Question: for which pressure is the volume per atom of MnCd4Se5 (R3m) equal to 27.532 Å³, within 0.090 Å³? I settle it with calculations at the PBEsol level in VASP 6.6.1. The settings available to me are 0, 1, 2 and 4 GPa, and nothing in between.

I start at 1 GPa, which gives 26.989 Å³. With the value too low, I use the fact that pressure lowers the volume per atom and pick 0 GPa next. This gives 27.481 Å³. This satisfies the tolerance, so no further run is needed.